The task: among 15 crystals that contain titanium, find one with a volume per atom of 14.4 Å³, within 0.2 Å³. Each candidate is calculated in turn with PBE in VASP 6.6.1.

The mean atomic mass of each candidate is already known:

| candidate | structure | mean atomic mass (u) |
|---|---|---|
| La2ScTiO6 | P4/mmm | 46.66 |
| Ti3CoB8 | P6/mmm | 24.08 |
| BaSrTiSnO6 | I-4 | 48.75 |
| HfTi3N4 | C2/m | 47.26 |
| TiTa4WC6 | P3m1 | 85.63 |
| Ti4CrN5 | R-3m | 31.35 |
| TiFeO3 | R32 | 30.34 |
| Zr2TiN3 | Immm | 45.39 |
| SrZrTiSnO6 | F-43m | 44.14 |
| Ti5Mn2C3 | R-3m | 38.52 |
| TiNb3Co4 | P4/mmm | 70.29 |
| TiMn6Ge6 | P6/mmm | 62.56 |
| TiVO4 | Pc | 27.13 |
| Ti3VNi2 | Fd-3m | 51.99 |
| HfTi3 | P4/mmm | 80.52 |

Earlier results for crystals that contain titanium show a trend. Those with a higher mean atomic mass mostly have a larger volume per atom. This guides the choice.

Candidate one is SrZrTiSnO6. Its calculated volume per atom is 13.3 Å³. The value is below the target. Next is Ti3VNi2, with a higher mean atomic mass of 51.99 u. It gives 14.4 Å³. It meets the tolerance. This crystal is the answer, found after two runs.